At which shear strain between [110] and [001] does the minimum direct gap of Si (diamond) come to 1.9 eV, within 0.1 eV? This is found out here by a series of calculations with LDA, carried out in GPAW 26.7.0. The structures were not relaxed in these calculations. They had already been relaxed with HSE06. Calculations can be run only at the following settings: 0, +1.8, +3.6 and +5.4 %.

The first run is made at 0 %, and a value of 2.6 eV is obtained. The first run was made at an end of the range, and the value obtained was too high. Only the settings on one side therefore remain, so +1.8 % is tried next. It gives 2.4 eV.

If a straight line is drawn through the last two results, the target is reached at about +6.3 %. The run is made at the nearest available setting, +5.4 %, and gives 1.9 eV. The required accuracy has been reached, and the search is finished with three runs.